**Crystals of 5 elements screened by band gap**

The search covers 12 crystals of 5 elements. Goal: a band gap of 3.2 eV, within 0.1 eV. Each candidate is run separately with r2SCAN in VASP. For each candidate, earlier calculations have already given the mean nearest-neighbour distance:

```
candidate              mean nearest-neighbour distance (Å)
Ba3Ca3GaBiO2 (P-4m2)                                2.7129
BaSrZrTiO6 (P4mm)                                   2.1575
Ta2NbTl3B2O12 (Amm2)                                1.8515
Ba4Y2ScGaSe10 (Cm)                                  2.7805
Li3InMo2As2O14 (P-1)                                1.7857
LaTiAlPbO6 (P4_2/mmc)                               2.0813
Y3ScZrHfO10 (Cm)                                    2.1006
ScAl4Ga2InP8 (Pm)                                   2.3838
Zn3Cd3Te4SeS (Pm)                                   2.5809
Al2Ga3In4BSb10 (C2)                                 2.6209
MgCu2GeSe2S2 (C2)                                   2.3220
Al4NiCuRhRu (Pmm2)                                  2.5299
```

In earlier results on crystals of 5 elements, mean nearest-neighbour distances and band gaps mostly move in opposite directions: a larger mean nearest-neighbour distance, a smaller band gap. That guides the choice. To begin, Zn3Cd3Te4SeS was calculated. It gives 0.7 eV. To bring the value up, the next candidate has a smaller mean nearest-neighbour distance: LaTiAlPbO6 (2.0813 Å). It returns 2.5 eV. Linear estimate from the last two results: a mean nearest-neighbour distance near 1.8870 Å. Of the remaining candidates, Ta2NbTl3B2O12, at 1.8515 Å, comes nearest. Result: 2.4 eV. Mean nearest-neighbour distance pointed one way, but the result for Ta2NbTl3B2O12 went the other. The rule of thumb has limits. To bring the value up, the next candidate has a smaller mean nearest-neighbour distance: Li3InMo2As2O14 (1.7857 Å). It returns 3.3 eV. With this result, the crystal sought is identified.